Sought: a crystal, out of 10 crystals of space group P2_1/m, whose density is within 0.200 g/cm³ of 4.456 g/cm³. Method: r2SCAN+D3(BJ)-ATM. Program: the unnamed code. One candidate per run. Candidates and their known mean atomic mass:

```
candidate  mean atomic mass (u)
CdBiClO2                  77.77
CdBiBrO2                  86.66
BiSbS3                    85.38
SnH9C3Cl                  14.23
ZrS3                      46.85
SnH9C3I                   20.77
Nb2Se3                    84.55
SnH9C3Br                  17.41
SiH9C3Cl                   7.76
TaNbO5                    50.55
```

The selection uses a trend seen in earlier results for crystals of space group P2_1/m: a higher mean atomic mass mostly comes with a higher density. First, TaNbO5 is calculated, giving 6.062 g/cm³. Too high. Moving to a lower mean atomic mass, SnH9C3I (20.77 u) is calculated next and gives 2.521 g/cm³. The result is too low. ZrS3, with a higher mean atomic mass of 46.85 u, follows and gives 3.708 g/cm³. The closest result was that of ZrS3, 3.708 g/cm³. By the computed values and the search rule, the wanted mean atomic mass lies between 46.85 u and 50.55 u. The list of untried candidates contains none in this range, and the search ends here without a match.